Crystals that contain zirconium screened by Young's modulus

Task: among 15 crystals that contain zirconium, find one whose Young's modulus is 203.8 GPa, within 10.0 GPa. The Young's modulus comes from PET-OMAD-S calculations in UPET, done one at a time.

The table below gives the volume per atom of every candidate, taken from earlier calculations.

\begin{tabular}{lrr}
\hline
candidate & structure & volume per atom (Å³) \\
\hline
ZrHf3N4 & P-6m2 & 11.44 \\
CaZrIr4 & F-43m & 16.85 \\
Zr5CN4 & C2/m & 11.98 \\
ZrTiSiGe & Pm & 16.40 \\
ZrWN & P4/nmm & 13.96 \\
ZrTa2Nb2N5 & I4/mmm & 10.74 \\
ZrNb2Mo3N6 & P3m1 & 10.41 \\
ZrTaWC3 & P3m1 & 11.19 \\
Zr4AlInN2 & P-6m2 & 16.55 \\
Zr5Hf3C2N6 & Pm & 11.86 \\
Zr2VCN2 & I4mm & 11.09 \\
ZrTa3Si4 & Pm & 15.53 \\
CaZrBi2 & R-3m & 28.92 \\
Zr2TaGe2 & P4/mbm & 17.88 \\
ZrTi2NbSi8 & Pm & 14.69 \\
\hline
\end{tabular}

Earlier results for crystals that contain zirconium show that those with a larger volume per atom mostly have a lower Young's modulus. This guides the choice of the next candidate.

The first calculation, for ZrTa2Nb2N5, gives 335.4 GPa.

The result is above the target. A crystal with a larger volume per atom is next, ZrTiSiGe at 16.40 Å³, and it gives 202.2 GPa.

The result meets the target value 203.8 GPa. This crystal is the one sought, found after two runs.